At which pressure does the volume per atom of WMoO6 (P4/mmm) come to 13.168 Å³, to within 0.030 Å³? Calculations with PBEsol in VASP are used to find out. Settings other than 0, 2.5, 5 and 10 GPa cannot be run.

A first calculation at 0 GPa yields 13.712 Å³.
So far the value is too high. It is known that pressure lowers the volume per atom. The next setting is therefore 5 GPa, which gives 13.436 Å³.
A straight line through the last two runs reaches the target at about 9.9 GPa. The nearest available setting is 10 GPa, which gives 13.188 Å³.
This is within the tolerance, and the search ends.

All runs are summarised below in the order of execution.

| pressure (GPa) | volume per atom (Å³) |
|---|---|
| 0 | 13.712 |
| 5 | 13.436 |
| 10 | 13.188 |